We look for the biaxial strain in the (100) plane that brings the density of TaW3O8 (Pmmm) to 10.464 g/cm³, with a tolerance of 0.020 g/cm³, using PBE calculations in GPAW. The runs are restricted to -2.25, -1.5, -0.75 and 0 %, and no other settings can be used.

The first calculation is made at 0 % and gives 10.406 g/cm³.

The value so far is too low. Since stretching a crystal usually lowers its density, the next setting should be -0.75 %, which gives 10.505 g/cm³. The target of 10.464 g/cm³ lies between the results for -0.75 % and 0 %, which are neighbouring settings, but neither result falls within the tolerance. The closer of the two is -0.75 %, with 10.505 g/cm³. A straight line between the two results would reach the target at about -0.44 %.